Finding the strain along [001] under uniaxial stress at which MnCoNi6 (P4/mmm) reaches a wanted transverse strain

We look for the strain along [001] under uniaxial stress at which MnCoNi6 (P4/mmm) has a transverse strain of 0.621 % (to within 0.100 %), using PBE in VASP 6.6.1. Runs can be performed at -3, -1.5, +1.5 and +3 %, but not at any intermediate setting.

Our first run is at +1.5 % and gives −0.519 %. Because a crystal that is stretched in one direction usually shrinks across it, a value that is too low points toward −1.5 %. That run gives 0.564 %. This is within the tolerance, so the search ends here after two runs.